**A crystal of required Debye temperature, sought among crystals of three elements**

Among 10 crystals of three elements, one is sought whose Debye temperature lies within 10.0 K of 319.9 K. The Debye temperature is obtained candidate by candidate from PET-OMat-S calculations in UPET 0.3.1. The following table gives, for each candidate, the volume per atom as found in earlier calculations.

| candidate | volume per atom (Å³) |
|---|---|
| InAgSe2 (P3m1) | 29.3 |
| NbMoSi (P-62m) | 15.6 |
| Ti3TlN (Pm-3m) | 15.0 |
| BaCu2S2 (I4/mmm) | 19.4 |
| HfTa2Si6 (C222) | 15.2 |
| Nb2BP (P6_3/mmc) | 14.3 |
| InCuTe2 (R-3m) | 25.2 |
| Co3RuSi8 (C2/m) | 13.6 |
| Ca4Si5Ge3 (R3m) | 23.3 |
| Ta3V3N4 (P4mm) | 11.1 |

Within crystals of three elements, earlier work shows that a lower Debye temperature is mostly found together with a larger volume per atom, and candidates are chosen accordingly.

The first calculation, for HfTa2Si6, yields 484.1 K.

With the result above the target, Ca4Si5Ge3 follows, having a volume per atom of 23.3 Å³, which is larger. Its result is 422.8 K.

The result exceeds the target. The next candidate is therefore InAgSe2, whose volume per atom is larger at 29.3 Å³, and it yields 160.5 K.

Drawing a straight line through the two latest results gives a volume per atom of roughly 25.7 Å³. InCuTe2, with 25.2 Å³, is nearest among those remaining and returns 185.3 K.

The search ended without a match. On the results so far and the rule that guided the search, the wanted crystal should have a volume per atom between 23.3 Å³ and 25.2 Å³, but none of the untried candidates falls within that range. The closest result was that of Ca4Si5Ge3, at 422.8 K.